# Which biaxial strain in the (100) plane sets the band gap of ZrSiO4 (I4_1/amd) to a given value

Calculations with r2SCAN in VASP were used to find the biaxial strain in the (100) plane at which the band gap of ZrSiO4 (I4_1/amd) is 5.143 eV, within 0.006 eV. There are no runs outside 0, +0.5, +1 and +1.5 %, so intermediate settings cannot be checked.

Starting at 0 % gives 5.227 eV. Result of the first run is too high, and it was taken at the outermost setting. The search therefore continues on the only side left, with +0.5 %, giving 5.185 eV. A straight line through the last two runs hits the target at about +1.00 %. The nearest available setting is +1 %, which gives 5.145 eV. Within tolerance. The answer is +1 %, with 5.145 eV (three runs in total).